We want the minimum direct gap of AlGaSbAs (R3m) to equal 0.341 eV, within 0.004 eV. The setting we vary is the strain along [0001] under uniaxial stress. Each run is a PBE+D3 calculation in CP2K. Before these calculations, the structures were relaxed. The method used for that step was PBEsol. Only the following settings can be chosen for a run: 0, +0.5, +1 and +1.5 %.

First we try 0 %. We obtain 0.423 eV. The first run sat at one end of the range of settings, and its result came out too high. That leaves settings on one side only. The next run, at +1 %, gives 0.371 eV. A linear estimate from the last two runs points to about +1.58 %. We cannot use that exact value. The closest setting is +1.5 %, and it gives 0.339 eV. We have hit the target within the tolerance. The search is over.